Finding the biaxial strain in the (001) plane that gives PtP2 (Pa-3) a target minimum direct gap

At which biaxial strain in the (001) plane does the minimum direct gap of PtP2 (Pa-3) come to 1.564 eV, within 0.010 eV? To answer this, r2SCAN calculations are run in VASP at several settings. Calculations are possible at -1.5, 0, +1.5 and +3 %. Settings in between these values are not covered.

Starting at 0 %, the calculation returns 1.764 eV. This is above the target, and a single run does not show which way to move, so a second run is made at +3 %. It gives 1.562 eV. That is close enough to the target of 1.564 eV, and the search stops after two runs. Interpolating the results gives about +2.97 % as the setting where exactly 1.564 eV would be reached.